Calculations with VASP 6.6.1 at the r2SCAN+D3(BJ) level were carried out candidate by candidate to find which of 10 crystals of space group R3m has a volume per atom of 30.2 Å³ within 0.4 Å³.

For every candidate, the mean atomic mass was available beforehand and is given below.

```
candidate  mean atomic mass (u)
W4Se7S                      110
Bi4Te3Se3                   146
AlIn3N4                      53
SnSb7                       121
Bi4Te3S3                    131
Ga2SeS                       63
Al2TeSe                      65
Bi3As5                      125
Bi4Te3O3                    127
GaS                          51
```

Among crystals of space group R3m, a higher mean atomic mass has mostly gone with a larger volume per atom in earlier results, and the choice of candidates is guided by this.

For the first candidate, Al2TeSe, the calculation gives 28.0 Å³. The value lies below the target, and the next candidate, W4Se7S, has a higher mean atomic mass of 110 u. It yields 20.3 Å³. Contrary to the rule of thumb, the result for W4Se7S moved away from the target, which shows that the mean atomic mass alone does not determine the outcome. Being too low, this led us to a candidate with a higher mean atomic mass, namely Bi4Te3Se3 (146 u), for which the calculation gives 31.8 Å³. A linear estimate from the last two results places the target near a mean atomic mass of 141 u. The closest remaining candidate is Bi4Te3S3, with 131 u. It gives 30.2 Å³. The search therefore ends with this crystal, which is the one that was sought.